The question is at which share of O replaced by N the lattice parameter a of CuO (P4_2/mmc) reaches 2.9463 Å, within 0.0005 Å. It is answered by PBE calculations in VASP. The runs are restricted to 0, 6.25, 12.5 and 25 %.

A first run at 0 % gives 2.9524 Å. Too high a value was returned by the first run, made at an extreme setting. This left settings on a single side, of which 12.5 % was taken next. It gave 2.9463 Å. This result is accepted, as it falls within the tolerance of the target. The search required two runs.